### Finding the shear strain between [0001] and [11-20] that gives ScAlGaN3 (P3m1) the wanted minimum direct gap

Problem: at which shear strain between [0001] and [11-20] does the minimum direct gap of ScAlGaN3 (P3m1) reach 3.22 eV, to within 0.01 eV? We answer this with HSE06 calculations in PySCF. The crystal structures had been relaxed with PBEsol before these calculations. Keep in mind that calculations are available only at 0, +1.8, +3.6 and +5.4 %, so the answer has to be one of these settings.

The first run, at 0 %, gives 3.24 eV.
Result of the first run, at an extreme setting: too high. Settings on one side are therefore excluded, and +3.6 % is run next. It gives 3.14 eV.
We now know the target lies between 0 % and +3.6 %. Trying +1.8 % in that interval, we find 3.18 eV.
We have run out of settings. The results for 0 % and +1.8 %, two neighbours in the list, bracket the target of 3.22 eV, but each misses it by more than the tolerance allows. The nearer one is 0 % with 3.24 eV. Linear interpolation between the two suggests a value of about +0.6 % would hit the target.